This search looks for the biaxial strain in the (10-10) plane that gives Mg2AsBr (R-3m) a volume per atom of 22.277 Å³, to within 0.030 Å³. Each run is a PET-OMAD-S calculation in UPET 0.3.1. Runs can be made at -1, -0.5, 0, +0.5 and +1 % only.

The first run is made at 0 %. The result is 22.442 Å³. So far the value was too high. The search moved to -1 % because stretching a crystal usually gives it more volume. This run gave 22.158 Å³. By a linear estimate, the target lies at about -0.58 %. The run is made at -0.5 %, the nearest possible setting. It yields 22.294 Å³. The result lies within the tolerance. No further runs were needed.